One candidate at a time, the formation energy of 10 crystals of space group P4/mmm that contain bromine is calculated with MACE-MPA-0+D3(BJ) in MACE 0.3.16 until one lies within 0.04 eV/atom of -1.30 eV/atom. For each candidate, the mean nearest-neighbour distance is already known from earlier calculations:

| candidate | mean nearest-neighbour distance (Å) |
|---|---|
| CsBaBr2Cl | 3.3120 |
| K2PtBr4 | 2.7387 |
| CsSnBr2Cl | 3.0684 |
| CsPbBr2Cl | 3.1422 |
| CsRbPb2Br6 | 3.1997 |
| K2CdH2Br2 | 2.5923 |
| Cs2BaPbBr6 | 3.2555 |
| K2ZnH2Br2 | 2.4597 |
| K2CaH2Br2 | 2.6607 |
| K2SrH2Br2 | 2.7905 |

Guiding the choice is a trend seen in earlier results for crystals of space group P4/mmm that contain bromine, where a larger mean nearest-neighbour distance mostly goes with a lower formation energy. For K2PtBr4, the first candidate, the formation energy comes out as -1.35 eV/atom. This is too low, so a crystal with a smaller mean nearest-neighbour distance is next: K2CaH2Br2, with 2.6607 Å. It gives -1.31 eV/atom. With this result, the crystal sought has been found.